# The lattice parameter a of ScAl2InN4 (P3m1) as a function of pressure

Using PBEsol in the unnamed plane-wave code, I searched for the pressure that brings the lattice parameter a of ScAl2InN4 (P3m1) to 3.2974 Å, within 0.0010 Å. Runs can be done at 0, 1.5, 3 and 4.5 GPa and at no other setting.

The search began at 0 GPa, with a result of 3.3079 Å.

The current value is too high. Pressure usually shortens the lattice parameters, so I chose 1.5 GPa as the next setting. It gave 3.2980 Å.

Since this lies within the tolerance, no further runs were needed. The search took two runs in total.